The aim here is to find the strain along [0001] under uniaxial stress at which BP (wurtzite) has a density of 3.056 g/cm³, within 0.005 g/cm³, using SOGGA11 calculations in VASP. The workflow supports runs at the following settings only: -3.6, -2.4, -1.2 and 0 %.

The first run, at 0 %, gives 3.022 g/cm³. At this point the result is too low. It is known that stretching a crystal usually lowers its density, so the search moves to -2.4 %, obtaining 3.086 g/cm³. Drawing a straight line through the two most recent points suggests about -1.3 %. The closest setting that can be used is -1.2 %, yielding 3.054 g/cm³. As this falls within the tolerance, the search is complete after three runs.